## Searching crystals that contain zinc for a desired bulk modulus

Our target is a bulk modulus of 38 GPa, within 3 GPa, among 12 crystals that contain zinc. Candidates are calculated one at a time with SevenNet-l3i5 in SevenNet.

Earlier calculations give the formation energy for every candidate, as summarised in the following table.

```
candidate           formation energy (eV/atom)
Mg4ZnCdO6 (Cm)                         -2.1551
Li2Zn2AgAu (P-6m2)                     -0.3083
Zn6Be2TeSeS6 (Pm)                      -0.7218
ScZnInO4 (R3m)                         -2.1770
ZnHgS2 (P3m1)                          -0.4346
Zn3Sn2O5 (Imm2)                        -1.1782
ZnGa4CdO8 (F-43m)                      -1.6945
Mg6ZnO7 (C2/m)                         -2.5026
Zn3Cu2O5 (R3m)                         -1.0058
MgZnSi2GeO8 (Cm)                       -2.2029
ZnCu2GeSe4 (I-4)                       -0.3684
ZnHg4Te4Se (I-4)                       -0.2389
```

Earlier results for crystals that contain zinc show that those with a higher formation energy mostly have a lower bulk modulus, and we use this to guide the choice among them.

The search starts with ZnCu2GeSe4, which gives 59 GPa.

The value lies above the target, so we move to ZnHg4Te4Se, whose higher formation energy of -0.2389 eV/atom should help. It gives 37 GPa.

The result falls within the tolerance, so this is the crystal the search was after.